The question is at which share of Zn replaced by Cd the lattice parameter a of MgZn5O6 (Cm) comes to 12.9048 Å, within 0.0500 Å. It was answered by calculations with PBE using GPAW 26.7.0. Calculations can be performed only at the following settings: 0, 40, 60, 80 and 100 %.

The first run, at 40 %, gave 12.4541 Å.

As the value was too low and the direction of change was not yet known, a second run was made at 60 %. It gave 12.7610 Å.

The direction proved correct but the step too small, and a further run at 100 % gave 13.0423 Å.

A linear estimate from the last two runs places the target near 80 %. The run was made at 80 %, the closest setting available, and gave 12.9000 Å.

This result is within the tolerance, so the search was concluded.